This report tracks a search for the biaxial strain in the (0001) plane that brings the band gap of Al5GaIn2N8 (P3m1) to 0.91 eV within 0.01 eV, using PBE in VASP 6.6.1. Runs are possible only at -1.6, -0.8, 0, +0.8 and +1.6 %.

Starting at -0.8 % gives 0.87 eV.

Too low. One point gives no direction, so the second run is at -1.6 %, giving 0.80 eV.

A straight line through the last two results meets the target at about -0.34 %, so we run at the nearest available setting, 0 %, and get 0.92 eV.

That lies within tolerance of the target of 0.91 eV. The search ends after three runs.